The biaxial strain in the (0001) plane at which the density of LaYAl2S6 (R32) reaches 3.860 g/cm³, within 0.005 g/cm³, was determined from CHGNet 0.3.0 calculations performed with the chgnet package. Only the settings -2.4, -1.2, 0, +1.2 and +2.4 % could be sampled in the calculations.

The search was started at −2.4 %, where 3.927 g/cm³ was found.
The value obtained so far was too high. Since stretching a crystal usually lowers its density, the search moved to −1.2 %, which gave 3.911 g/cm³.
Linear estimation from the last two runs gives approximately +2.6 %. The calculation was therefore performed at +2.4 %, the nearest setting available, and gave 3.820 g/cm³.
From a straight line through the two most recent points, the target is expected at about +0.8 %. The run at +1.2 %, the nearest available setting, yielded 3.862 g/cm³.
With this value, the target is reproduced within the tolerance, and the search was terminated.

For reference, the runs discussed above are tabulated below in the order in which they were made.

| strain (%) | density (g/cm³) |
|---|---|
| −2.4 | 3.927 |
| −1.2 | 3.911 |
| 2.4 | 3.820 |
| 1.2 | 3.862 |